## Finding the biaxial strain in the (0001) plane at which NiS (R3m) reaches a target strain normal to the plane

At which biaxial strain in the (0001) plane does the strain normal to the plane of NiS (R3m) reach -1.48 %, within 0.20 %? This section answers the question with PBEsol calculations in VASP. Calculations are available only at -2, -1, +1 and +2 %.

The search starts at -2 %, where the result is 1.59 %.

So far the value is too high. It is known that a crystal that is stretched in a plane usually gets thinner across it. The next run accordingly used +1 % and obtained -0.76 %.

A linear estimate from the last two runs places the target near +1.9 %. The closest setting that can be used is +2 %, and it yields -1.51 %.

The value falls within the tolerance, which ends the search after three runs.